Searching crystals of space group Cm for a wanted band gap

The task is to find which of 13 crystals of space group Cm has a band gap of 0.8 eV, within 0.1 eV. For this, the band gap of one candidate after another is calculated with r2SCAN+D4, using the unnamed code.

For all candidates, the mean atomic mass is known in advance. It is given in the table below.

```
candidate,mean atomic mass (u)
CuAgSi4P6,39
AlGaIn2P4,56
Ba4Cu2S3O3,68
AlGa2Cd3Bi3Te3,126
Al2InSb2As,81
Al3InN4,31
In6Te2SeS3,93
AlIn3N4,53
In4SbAs3,101
Al5Ga3Sb4As4,71
Al4SbAs3,57
Cd3Hg3Te3SeS2,122
Ga4SbAs3,78
```

Earlier results for crystals of space group Cm show that those with a higher mean atomic mass mostly have a smaller band gap. This is used to guide the choice of the next candidate.

The search is started with Al2InSb2As. Its band gap comes out as 1.0 eV. The value is too high. The next candidate is therefore In6Te2SeS3, whose mean atomic mass of 93 u is higher, and 0.8 eV is found for it. The target, 0.8 eV, is met within the tolerance, so the search ends with this crystal after two runs.